The aim was to find the biaxial strain in the (0001) plane for which the volume per atom of NbW2MoS8 (P3m1) equals 18.10 Å³ within 0.02 Å³. All runs used r2SCAN+D3(BJ) in VASP 6.6.1. Calculations are available only at the following settings: -1.5, -1, -0.5 and 0 %.

We began at 0 %, which yields 18.24 Å³.

Because stretching a crystal usually gives it more volume, a value that is too high indicates on which side the target lies. The next run was therefore made at -0.5 % and yielded 18.10 Å³. The tolerance is thus satisfied, and the search terminates after two runs.